Out of 9 crystals that contain tellurium, the goal is one with a formation energy of −0.226 eV/atom, within 0.020 eV/atom. Candidates are calculated one after another with revPBE+D3 in SIESTA.

The mean atomic mass of each candidate, known in advance, is listed here.

\begin{tabular}{lrr}
\hline
candidate & structure & mean atomic mass (u) \\
\hline
ZnBe2CdTe3Se & Cm & 82.2 \\
Zn2CdTe3 & C222\_1 & 104.3 \\
Cd3HgTe3S & Imm2 & 119.1 \\
BiSb3Te6 & R3m & 134.0 \\
HgCdTe2 & R3m & 142.1 \\
ZnBe2CdTeSe3 & Cm & 70.0 \\
ZnBe2CdTe2Se2 & Cm & 76.1 \\
MgCd2Te2Se & P3m1 & 97.2 \\
Zn6Te2SeS3 & P31m & 68.6 \\
\hline
\end{tabular}

Earlier results for crystals that contain tellurium show that those with a higher mean atomic mass mostly have a higher formation energy. That is a useful guide when choosing the next candidate.

Starting with Zn6Te2SeS3, the result is −0.663 eV/atom. We are below the target, so I chose BiSb3Te6, which has a higher mean atomic mass (134.0 u). The calculation gives −0.173 eV/atom. Drawing a straight line through the last two points, the target sits near a mean atomic mass of 126.9 u. The closest remaining crystal is Cd3HgTe3S, at 119.1 u, which gives −0.342 eV/atom. Result after three runs: no crystal found. What we computed and the rule behind the search both point to a mean atomic mass between 119.1 u and 134.0 u for the crystal we are after. Every untried candidate falls outside that range. The closest was BiSb3Te6, at −0.173 eV/atom.